Using r2SCAN+D3(BJ) in GPAW, I vary the biaxial strain in its plane until the minimum direct gap of Bi2Te2Se (single layer) is 1.374 eV to within 0.007 eV. For this, I am restricted to runs at 0, +0.8, +1.6 and +2.4 %.

The first run, at 0 %, gives 1.466 eV. My starting point was already at the end of the range, and the result there was too high. That leaves only one direction to go, so the next run was +0.8 %, which gave 1.423 eV. By a straight line through the last two results, the target lies at about +1.71 %. I ran the nearest setting, +1.6 %, and got 1.379 eV. That matches 1.374 eV within tolerance. Done.